# Progress on adjusting biaxial strain in the (100) plane to bring the mean nearest-neighbour distance of B4AsN3 (Pmm2) to a target value

For B4AsN3 (Pmm2), the task is to tune the biaxial strain in the (100) plane until the mean nearest-neighbour distance is 1.656 Å, within 0.001 Å. Each setting is calculated with PBEsol in GPAW 26.7.0. Only the settings -0.5, 0, +0.5 and +1 % are available for runs.

At -0.5 %, the starting point, the result is 1.639 Å. Our current value was too low. Physics helps here: stretching a crystal usually moves its atoms apart. That fixes the side of the next setting, 0 %, and the run there gave 1.646 Å. Taking a straight line through the last two runs, we expect the target near +0.71 %. The run at +0.5 %, the nearest setting available, gives 1.652 Å. Drawing a straight line through the last two results puts the target at roughly +0.83 %. The next run was therefore at +1 %, the nearest available setting, and gives 1.656 Å. This is within the tolerance. The search ends at +1 %, with 1.656 Å, after four runs in total.